**Solution sheet: maximum zone-centre phonon frequency without LO shift of crystals that contain lanthanum**

We look for a crystal with a maximum zone-centre phonon frequency without LO shift of 696 cm⁻¹, allowing 10 cm⁻¹. There are 10 candidates, all crystals that contain lanthanum. The calculations use SevenNet-l3i5 in SevenNet 0.13.0, one candidate at a time. The bulk modulus of every candidate is known from earlier calculations. Here they are.

```
candidate	bulk modulus (GPa)
LaScNb2O8 (C2)	128.9
RbLaSn2O6 (P4/mmm)	144.5
La2MnFeSi2 (P-4m2)	60.6
La3SnO (Pm-3m)	61.4
La2ScAlO6 (R-3)	166.6
LiLaTa2O6 (P4/mmm)	188.1
LaGaAu2O4 (C2/m)	99.9
LaRu3SiGe (P6_3/mmc)	183.2
La2ScO2 (I4/mmm)	34.1
Ba3LaSi8 (Cmmm)	58.9
```

Earlier results for crystals that contain lanthanum help here. In these, the maximum zone-centre phonon frequency without LO shift is mostly higher when the bulk modulus is higher. Start with La3SnO. The result is 249 cm⁻¹. That is too low. So a crystal with a higher bulk modulus is next: LiLaTa2O6, with 188.1 GPa. It gives 691 cm⁻¹. This meets the target. LiLaTa2O6 has 691 cm⁻¹.